Matching a wanted formation energy within a set of crystals of space group P31m that contain tellurium

Here we have 11 crystals of space group P31m that contain tellurium. We want one whose formation energy is -0.2396 eV/atom, give or take 0.0200 eV/atom. The runs use r2SCAN in VASP 6.6.1, one candidate at a time.

We already have the volume per atom for all candidates from earlier calculations. They are listed below.

| candidate | volume per atom (Å³) |
|---|---|
| CdHg5Te6 | 35.58 |
| Zn6TeS5 | 20.90 |
| ZnCd5Te6 | 34.06 |
| Cd12TeSe2S9 | 26.75 |
| Cd12Te2SeS9 | 27.22 |
| Zn6Cd6TeSe2S9 | 23.71 |
| ZnHg5Te6 | 34.32 |
| Zn6Te5S | 26.91 |
| Zn6Cd6Te2SeS9 | 24.18 |
| MgCd6Hg5Te6S6 | 30.23 |
| Cd3Te2Se | 33.08 |

Earlier results for crystals of space group P31m that contain tellurium show a pattern. Those with a larger volume per atom mostly have a higher formation energy. We use this to choose the next candidate. We start with Zn6Cd6Te2SeS9. The result is -0.7828 eV/atom. The value is below the target. Next comes CdHg5Te6, whose volume per atom is larger at 35.58 Å³. The result is -0.2473 eV/atom. This is the crystal we want. It took two runs to find it.